At which strain along [0001] under uniaxial stress does the band gap of ZnS (wurtzite) reach 2.00 eV, within 0.01 eV? We answer this with PBEsol calculations in Quantum ESPRESSO. Calculations are available only at 0, +0.8, +1.6 and +2.4 %.

Starting at +0.8 % gives 2.11 eV. This is too high, and one run does not show the direction, so a second run follows at 0 %. It gives 2.16 eV.

Linear estimation puts the target at about +2.56 %. The nearest setting available is +2.4 %, giving 2.00 eV. This is within tolerance of the target, and no further runs are needed.

All runs described above are listed below in the order performed.

```
strain (%)  band gap (eV)
0.8                  2.11
0                    2.16
2.4                  2.00
```